Search over strain along [0001] under uniaxial stress for a prescribed density of LiHf2InO6 (R3)

At which strain along [0001] under uniaxial stress does LiHf2InO6 (R3) attain a density of 7.67 g/cm³, within a tolerance of 0.01 g/cm³? Calculations with MACE-MPA-0 in MACE 0.3.16 are used to answer this. Runs can be carried out at -2, -1, 0, +1 and +2 % only.

The first run, at -2 %, gives 7.70 g/cm³.

The present value is too high. As stretching a crystal usually lowers its density, the appropriate next setting is 0 %. The calculation at this setting gives 7.60 g/cm³.

From the last two points, a linear estimate puts the target at roughly -1.4 %. Using -1 %, the nearest available setting, the calculation gives 7.65 g/cm³.

No available setting reproduces 7.67 g/cm³ within the tolerance. The neighbouring settings -2 % and -1 % bracket the target, and the better of them, -1 %, gives 7.65 g/cm³. A straight line through both results reaches the target at approximately -1.4 %.